## Finding a target electron affinity among films with (110) faces

Among 12 films with (110) faces, I looked for one with an electron affinity of 5.2 eV to within 0.1 eV, running PBEsol+D3 in GPAW 26.7.0 on one candidate after the other. These runs start from structures that had already been relaxed with PBEsol.

Here is the band gap of each candidate, taken from earlier calculations:

```
candidate       crystal structure                    film  band gap (eV)
Na2ZnGeO4(110)             C222_1                  10.9 Å          2.679
BAs(110)              zinc blende                   6.8 Å          0.447
GaSb(110)             zinc blende                  17.3 Å          0.407
In2SbAs(110)                    –  9 Å, As at the surface          0.643
GaN(110)              zinc blende                   4.8 Å          1.331
BP(110)               zinc blende                  16.0 Å          0.276
SiC(110)              zinc blende         6.2 Å, H-capped          2.435
ZnSnP2(110)                 I-42d                   7.9 Å          0.627
BPC2(110)                       –  11 Å, B at the surface          0.372
InSb(110)                       –  9 Å, Sb at the surface          0.703
Cu4SeO(110)                 P-43m                  13.2 Å          0.405
MgSe(110)             zinc blende                  12.6 Å          2.641
```

The choice follows a trend seen in earlier results for films with (110) faces: those with a larger band gap mostly have a smaller electron affinity.

First up is BAs(110). Its electron affinity comes out at 4.7 eV. The last result lies below the target. Going to a smaller band gap, the choice is BP(110) with 0.276 eV, giving 5.2 eV. That result is within the tolerance of the target, so this is the crystal the search was after.